Searching crystals of three elements for a given maximum zone-centre phonon frequency without LO shift

Which of these 14 crystals of three elements has a maximum zone-centre phonon frequency without LO shift of 896 cm⁻¹, within 20 cm⁻¹? We find out by calculating one candidate after another with MACE-MPA-0 in MACE 0.3.16. Here is the mean nearest-neighbour distance of each candidate, known from earlier calculations:

```
candidate	mean nearest-neighbour distance (Å)
CuScO2 (P6_3/mmc)	1.91
Co3Ag2Ru (P3m1)	2.54
Co2AgSn (Pmm2)	2.63
NaYBi (I4/mmm)	3.11
ZrNbSi2 (Pmc2_1)	2.55
HfMo2N3 (P-3m1)	2.22
LiGaS2 (I-42d)	2.35
Mn3Zn2Al (P4/mmm)	2.62
TaWGe4 (P4/mmm)	2.74
Co6NiPt (Pmm2)	2.47
Si3GeO8 (Immm)	1.79
LuWO4 (Cmmm)	2.03
LiCdSn (P6_3/mmc)	2.98
MnAuP (P-62m)	2.52
```

In earlier results for crystals of three elements, mean nearest-neighbour distance and maximum zone-centre phonon frequency without LO shift mostly move in opposite directions: a larger mean nearest-neighbour distance, a lower maximum zone-centre phonon frequency without LO shift. That tells us where to look. Starting with Co2AgSn, we get a maximum zone-centre phonon frequency without LO shift of 215 cm⁻¹. Since that is too low, we pick a crystal with a smaller mean nearest-neighbour distance, namely Si3GeO8 at 1.79 Å. It gives 896 cm⁻¹. That settles it. This crystal is the one looked for.